This section locates, by PBE+D3(BJ) calculations in the unnamed plane-wave code, the biaxial strain in the (0001) plane for which the density of W4SeS7 (P3m1) equals 7.901 g/cm³ within 0.020 g/cm³. Calculations are available only at 0, +0.8, +1.6 and +2.4 %.

At 0 %, the first calculation yields 8.114 g/cm³.

The value so far is too high. Since stretching a crystal usually lowers its density, the next run used +0.8 %, which gave 8.007 g/cm³.

The linear estimate from the last two runs places the target near +1.59 %. We run at +1.6 %, the closest available setting, and obtain 7.901 g/cm³.

With this, the search for 7.901 g/cm³ is complete after three runs.

All runs are collected in the table below, in the order of execution.

```
strain (%)  density (g/cm³)
0                     8.114
0.8                   8.007
1.6                   7.901
```